## Finding the pressure that gives NaI (rock salt) the wanted band gap

The aim here is to find the pressure at which NaI (rock salt) has a band gap of 3.551 eV, within 0.020 eV. The calculations use PBEsol in FLEUR MaX-R8.1. These calculations start from structures that were relaxed with r2SCAN beforehand. The available runs cover 0, 1, 2, 3 and 4 GPa, and nothing in between or beyond.

Starting at 4 GPa, we get 4.012 eV.

An extreme setting was tried first. The value there is too high. Only one direction is left open. Setting 3 GPa is run next. It yields 3.911 eV.

Drawing a straight line through the last two results puts the target near -0.6 GPa. The nearest setting we can use is 0 GPa, with a result of 3.540 eV.

This lands within the tolerance around the target of 3.551 eV, so no further runs are needed.